Exercise: tuning the lattice parameter b of YScAlN3 (P2/c) through the pressure

We want the pressure at which YScAlN3 (P2/c) has a lattice parameter b of 6.333 Å. A deviation of up to 0.007 Å is acceptable. The calculations use PET-MAD-S 1.6+D3(BJ) in UPET 0.3.1. The calculations are limited to the settings 0, 5, 10 and 15 GPa.

At 15 GPa, the calculation gives 6.188 Å. We have a value that is too low. It is known that pressure usually shortens the lattice parameters. That points the search toward 10 GPa. With 10 GPa we obtain 6.230 Å. A straight line through the last two runs reaches the target at about -2.3 GPa. The nearest available setting is 0 GPa. It gives 6.330 Å. The result agrees with the target 6.333 Å within the tolerance. We stop after three runs.